For Co2SO (P-6m2), a lattice parameter c of 5.038 Å is wanted, with a tolerance of 0.003 Å. The pressure is changed from run to run, and the lattice parameter c is calculated each time with PBE in Quantum ESPRESSO 7.5. Calculations can be run only at the following settings: 0, 2.5, 5 and 10 GPa.

A value of 5.092 Å is found in the first run, which is made at 0 GPa. So far the result is too high. It is known that pressure usually shortens the lattice parameters. Accordingly, 2.5 GPa is tried next, and 5.078 Å is obtained. From the last two runs, a straight line gives about 9.6 GPa for the target. The closest available setting, 10 GPa, is chosen, and 5.036 Å is found. The difference from the target, 5.038 Å, is now within the tolerance, so the search can be ended.